Searching among crystals of space group R3m that contain sulfur for a target maximum zone-centre phonon frequency without LO shift

The search covers 10 crystals of space group R3m that contain sulfur, looking for a maximum zone-centre phonon frequency without LO shift of 371.12 cm⁻¹ within 8.00 cm⁻¹. I calculated the maximum zone-centre phonon frequency without LO shift for one candidate at a time, with r2SCAN in the unnamed code.

The table below lists the volume per atom for each candidate, as known from earlier calculations.

| candidate | volume per atom (Å³) |
|---|---|
| Zn3CdSe2S2 | 22.5 |
| Zn3BeSeS3 | 18.9 |
| MgZn4S5 | 20.2 |
| ZnS | 19.6 |
| Zn3Cd2SeS4 | 22.5 |
| CuGeAsS | 20.0 |
| Hg2TeS | 30.7 |
| Cd2SeS | 27.1 |
| ZnBeS2 | 17.0 |
| ScAgS2 | 20.9 |

Among crystals of space group R3m that contain sulfur, a larger volume per atom has mostly gone with a lower maximum zone-centre phonon frequency without LO shift in earlier results. I used that to guide the choice.

The search begins with Hg2TeS. Its maximum zone-centre phonon frequency without LO shift is 235.16 cm⁻¹.

The value is too low. Going to a smaller volume per atom leads to Cd2SeS at 27.1 Å³, which gives 288.17 cm⁻¹.

A straight line through the last two results puts the target at a volume per atom of about 21.5 Å³. Of the crystals left, ScAgS2 comes nearest (20.9 Å³), and it gives 367.10 cm⁻¹.

That is close enough to 371.12 cm⁻¹, so the search stops with this crystal.